The task in this entry is to find, among 10 arsenic-doped crystals that contain selenium, one whose substitution energy is 1.429 eV within 0.040 eV. Each candidate is calculated separately with PBE in the unnamed code. For each candidate, the table gives its change in volume per atom from earlier calculations.

| candidate | crystal structure | defect | change in volume (%) |
|---|---|---|---|
| Zn2Cd2Te3Se | R3m | As-doped, cell of 32 atoms | -0.37 |
| CdHgTeSe | R3m | As-doped, cell of 28 atoms | -0.57 |
| NaLaSeO | R3m | As-doped, cell of 52 atoms | 0.21 |
| Cd5Te4Se | R3m | As-doped, cell of 40 atoms | -1.16 |
| Zn3Cd3Se2S4 | P3m1 | As-doped, cell of 36 atoms | 0.67 |
| Ga4FeAgSe8 | C2 | As-doped, cell of 28 atoms | -0.71 |
| ZnCd3SeS3 | Pmm2 | As-doped, cell of 32 atoms | 0.79 |
| Cd2TeSe | R3m | As-doped, cell of 28 atoms | -0.40 |
| Zn3Cd8HgSe10S2 | P1 | As-doped, cell of 24 atoms | -0.25 |
| Pb4TeSeS2 | R3m | As-doped, cell of 32 atoms | -0.85 |

The choice is guided by a trend seen earlier for arsenic-doped crystals that contain selenium. Where the change in volume per atom is larger, the substitution energy is mostly higher as well.

The first candidate is As-doped Ga4FeAgSe8, and its substitution energy comes out as 0.967 eV.

To bring the value up I take As-doped Zn2Cd2Te3Se, whose change in volume per atom of -0.37 % is larger. It yields 1.732 eV.

The linear estimate through the last two points is a change in volume per atom of -0.50 %. The nearest candidate still open is As-doped CdHgTeSe, with -0.57 %. The result is 1.418 eV.

This crystal fits 1.429 eV, and it ends the search after three runs.